**Searching crystals of space group P3m1 that contain selenium for a given band gap**

Out of 10 crystals of space group P3m1 that contain selenium, which one has a band gap of 1.47 eV, within 0.06 eV? We calculate band gap one candidate at a time with PBEsol in FLEUR. We already have the mean atomic mass for every candidate, listed below.

```
candidate	mean atomic mass (u)
MgZn3Se4	67.04
CaZnTeSe	78.01
MgZn2Se3	65.33
Ga2Ag2Te2SeS	90.18
CuSbSe2	85.81
CdSn2Te2Se	114.00
AuSbSe2	119.17
ZnPbTeSe	119.79
AgSbSe2	96.89
MgPbTeSe	109.52
```

In crystals of space group P3m1 that contain selenium, the trend from earlier results is that the band gap is mostly smaller where the mean atomic mass is higher. We'll let that guide the choice.

1. We begin with AgSbSe2 and get a band gap of 0.47 eV.
2. Since the result is below the target, we pick MgZn2Se3 with its lower mean atomic mass of 65.33 u. That gives 1.42 eV.

That matches the target of 1.47 eV within the tolerance, so this crystal is the one we wanted.